The target is a minimum direct gap of 3.096 eV ± 0.010 eV for SiC (P6_3mc). The required shear strain between [1-100] and [11-20] is found from PBEsol runs in SIESTA 5.4.2. Calculations are available only at 0, +1.5, +3 and +4.5 %.

At 0 %, the result is 3.229 eV. The opening run at an extreme setting came out too high, which leaves settings on one side only. At +1.5 %, the value is 3.170 eV. From a straight line through the last two points, the target lies near +3.4 %. The run at +3 %, closest to it, yields 3.102 eV. This is within tolerance, and the search ends.